For HfO2 (rutile), the band gap depends on the strain along [110] under uniaxial stress. The search seeks a band gap of 6.775 eV, within 0.009 eV. The calculations use GPAW with GLLB-SC. The geometries come from an earlier relaxation with PBEsol. The possible settings are 0, +1, +2 and +3 %. Values between them were not calculated.

At 0 %, the first result is 6.952 eV. A result that is too high at an extreme setting leaves settings on one side only. The search therefore continued with +2 %. This run gave 6.837 eV. A linear estimate from the last two runs puts the target near +3.1 %. The closest setting is +3 %, which gives 6.781 eV. The result lies within the tolerance. No further runs were needed.

The runs are collected in the table below. They are listed in the order in which they were carried out.

```
strain (%)	band gap (eV)
0	6.952
2	6.837
3	6.781
```